We're looking among 13 crystals that contain phosphorus for one with a density of 9.684 g/cm³, to within 0.100 g/cm³. We work through them one by one, using rev-vdW-DF2 in VASP. We start from the mean atomic mass of each candidate, which is already known:

| candidate | structure | mean atomic mass (u) |
|---|---|---|
| AlGa2Sb3As4P2 | Cm | 74.4 |
| AlPSe3 | R-3 | 59.0 |
| HgSnPN | P-6m2 | 91.1 |
| W2P3 | P-6m2 | 92.1 |
| AsPO4 | Pnma | 28.3 |
| ScInPBr | P4mm | 67.7 |
| Mn2As3P2Br2Cl | Cm | 59.2 |
| NbPF | P-6m2 | 47.6 |
| P8Se11S | P1 | 57.4 |
| Al2PN | P-3m1 | 24.7 |
| CrPCl | P-6m2 | 39.5 |
| FeP | Pnma | 43.4 |
| AgWP2Se6 | C2 | 82.7 |

Here's a helpful pattern: among crystals that contain phosphorus, the mean atomic mass and the density tend to rise together. A higher mean atomic mass mostly means a higher density. We start with NbPF, and its density comes out at 5.014 g/cm³. Since the result is below the target, we pick W2P3 with its higher mean atomic mass of 92.1 u. That gives 9.740 g/cm³. So this is the crystal we were looking for.